Which of these 13 crystals that contain sulfur comes to a mean nearest-neighbour distance of 2.3878 Å, within 0.0300 Å? Each is calculated in turn with WC using SIESTA 5.4.2.

Each candidate's mean atomic mass is already available, as listed here.

```
candidate	structure	mean atomic mass (u)
CaSO4	F-43m	22.69
MgCdS2	R3m	50.21
Zn4Te3S	P-43m	84.55
Cd3Hg2SeS4	R3m	94.56
Cd7Te5SeS	Cm	109.71
GaCuS2	Ama2	49.35
Li2Mg2CS	P4mm	17.76
Pb3TeSeS	P3m1	143.37
Cu2AuAsS4	P-42m	65.90
MnAsS	Pnma	53.97
Ag2AuAsS4	P-42m	76.98
OsS2	Pa-3	84.78
Pb2SeS	P4/mmm	131.36
```

Among crystals that contain sulfur, a higher mean atomic mass has mostly gone with a larger mean nearest-neighbour distance in earlier results, and the search uses this.

The first candidate is Pb3TeSeS, with a mean nearest-neighbour distance of 3.0560 Å. Too high. The next candidate should have a lower mean atomic mass, so we take Ag2AuAsS4 (76.98 u). Its result is 2.3822 Å. The search stops here, since this crystal meets the requirement. It took two runs.